At which pressure does the Fermi velocity of ScAl3 (Cu3Au type) come to 7.32 ×10⁵ m/s, within 0.05 ×10⁵ m/s? Calculations with PBE in VASP 6.6.1 answer this. Keep in mind that calculations are possible at 0, 4, 8 and 12 GPa only.

A first calculation at 0 GPa yields 6.99 ×10⁵ m/s.

Since the starting setting was an extreme one and its result came out too low, the search can only move in one direction. Trying 4 GPa gives 7.34 ×10⁵ m/s.

Since this is within the tolerance, no further runs are needed. In total the search took two runs.